# Search for the pressure that gives InAgBr2 (R3m) a target volume per atom

At which pressure does the volume per atom of InAgBr2 (R3m) come to 35.42 Å³, within 0.40 Å³? Calculations with PBEsol, run in VASP, are used to answer this. Runs are restricted to the settings 0, 1, 2, 3 and 4 GPa.

The search begins at 3 GPa, which gives 27.92 Å³. The value so far is too low. Since pressure lowers the volume per atom, 2 GPa was run next. It gave 30.08 Å³. A linear estimate from the last two runs puts the target near -0.5 GPa. The closest setting available is 0 GPa, which gives 35.26 Å³. This is within the tolerance of the target, and the search ends.